We want the strain along [001] under uniaxial stress at which the maximum atomic spin moment of VCrS4 (Cmmm) comes to 1.82 μB, give or take 0.01 μB, and we are finding it with PBEsol in GPAW. Runs are only possible at 0, +1, +2 and +3 %.

Starting from 0 %, we get 1.71 μB. A value that is too low from the very end of the range narrows things down to one side. Our next run therefore used +1 %, and it returned 1.76 μB. From the last two points, a straight line hits the target at roughly +2.2 %. The closest setting on offer is +2 %, with a result of 1.82 μB. That result falls inside the tolerance, which completes the search.